This search determines the strain along [1-100] under uniaxial stress that brings the minimum direct gap of InSe (P6_3/mmc) to 0.80 eV, within 0.01 eV. Calculations use r2SCAN+D3(BJ) and are performed in the unnamed code. Runs are available only at the following settings: -1, 0, +1 and +2 %.

Run 1, at 0 %: 0.87 eV.

Since the value exceeds the target and a single point gives no slope, a run at +1 % follows. Result: 0.80 eV. The tolerance is met. No further runs are made.